The target is a density of 3.65 g/cm³, within 0.20 g/cm³, and the candidates are 13 crystals of space group Pmm2. Calculations with vdW-DF-cx in SIESTA are run for one of them at a time. The mean atomic mass is already known for each candidate, as listed below.

```json
[
  {"candidate": "SiSnPbC", "mean atomic mass (u)": 91.5},
  {"candidate": "Ti2TaMoSi4", "mean atomic mass (u)": 60.6},
  {"candidate": "TiVW2S8", "mean atomic mass (u)": 60.2},
  {"candidate": "Cu3Ag3Sn2", "mean atomic mass (u)": 94.0},
  {"candidate": "Ti2NbMoSi4", "mean atomic mass (u)": 49.6},
  {"candidate": "Mo3SnSe4S4", "mean atomic mass (u)": 70.9},
  {"candidate": "Mg3ZnO4", "mean atomic mass (u)": 25.3},
  {"candidate": "Ti2VMoSi4", "mean atomic mass (u)": 44.4},
  {"candidate": "TiMoN2", "mean atomic mass (u)": 43.0},
  {"candidate": "TaPb2BiO6", "mean atomic mass (u)": 90.0},
  {"candidate": "Cu3Ag3Bi2", "mean atomic mass (u)": 116.5},
  {"candidate": "HfSiSnC", "mean atomic mass (u)": 84.3},
  {"candidate": "AlCu6Sn", "mean atomic mass (u)": 65.9}
]
```

Earlier results for crystals of space group Pmm2 show that those with a higher mean atomic mass mostly have a higher density, and this guides the choice.

1. First we calculate Mo3SnSe4S4 and obtain 5.67 g/cm³.
2. That is too high, so we turn to a crystal with a lower mean atomic mass: Ti2VMoSi4, whose mean atomic mass is 44.4 u. It gives 5.16 g/cm³.
3. Too high. The next candidate, Mg3ZnO4, has a lower mean atomic mass of 25.3 u and gives 3.66 g/cm³.

This is the crystal we were looking for, and the search ends here.